### Screening films with (10-10) faces by electron affinity

Which of 9 films with (10-10) faces has an electron affinity of 4.98 eV, within 0.07 eV? To find out, I calculated the electron affinity with PBEsol in GPAW for one candidate after another. Here are the candidates with their band gap, as found in earlier calculations:

| candidate | crystal structure | film | band gap (eV) |
|---|---|---|---|
| CdSe(10-10) | – | 11 Å, Se at the surface | 1.1 |
| SiGe3(10-10) | P6_3mc | 13.7 Å, H-capped | 0.6 |
| NbSiC2(10-10) | P6_3mc | 5.5 Å | 0.2 |
| Sn2PbSe2S(10-10) | P-3m1 | 14.5 Å | 0.2 |
| SiC(10-10) | wurtzite | 16.0 Å, H-capped | 2.4 |
| SiO2(10-10) | P3_121 | 10.0 Å | 3.9 |
| Al6SbAs5(10-10) | P31m | 12.2 Å | 1.3 |
| SiSn(10-10) | P-3m1 | 7.3 Å, H-capped | 0.9 |
| BN(10-10) | wurtzite | 11.0 Å | 3.8 |

For films with (10-10) faces, the earlier data suggest a pattern: the band gap and the electron affinity mostly move in opposite directions. So when I needed a smaller electron affinity, I looked at candidates with a larger band gap.

1. The first candidate was SiSn(10-10). Its electron affinity came out as 3.69 eV.
2. The value lies below the target, so I went on to NbSiC2(10-10), whose band gap is smaller (0.2 eV). It gave 4.97 eV.

That matches the target of 4.98 eV within the tolerance, which makes this crystal the one sought. The search took two runs.